PET-OMat-S calculations in UPET locate the share of N replaced by C that gives Y2Sc2InN5 (I4/mmm) a lattice parameter a of 3.3746 Å, within 0.0010 Å. The available runs cover 0, 4, 10 and 20 % and no settings in between.

The search begins at 20 %, which gives 3.3833 Å. The search opens at the extreme end of the range, and the result there is too high. That leaves settings on one side only. We run 4 % next and obtain 3.3685 Å.

The linear estimate from the last two runs puts the target near 10.6 %. We run the closest setting, 10 %, and get 3.3746 Å. The result lies within the tolerance, which ends the search after three runs.